This entry documents a search among 13 crystals of space group Cmmm for a mean nearest-neighbour distance of 2.26 Å (tolerance 0.03 Å), evaluating candidates individually with MACE-MPA-0 in MACE. The candidates and their known mean atomic mass are as follows.

```
candidate   mean atomic mass (u)
Fe5Ni                      56.32
Ba2CaZr3O9                 48.83
Ti2CN                      30.44
Zr2InCoAu                 110.63
ScTi3N4                    30.57
TiSi2SnO8                  29.23
V2ZnAl5                    37.77
Nb4CN3                     53.21
Na5In3O4                   43.62
TiNbPd14                  101.92
SnPb3Te4                  156.34
Mn2Ni5Pt                   74.80
HfGeO4                     52.52
```

Among crystals of space group Cmmm, a higher mean atomic mass has mostly gone with a larger mean nearest-neighbour distance in earlier results, and the search uses this as a guide.

The first calculation, for ScTi3N4, yields 2.14 Å.

Since the result is below target, Na5In3O4 is chosen for its higher mean atomic mass of 43.62 u. It gives 2.27 Å.

With this result the target of 2.26 Å is met within the tolerance, and this crystal is therefore the answer.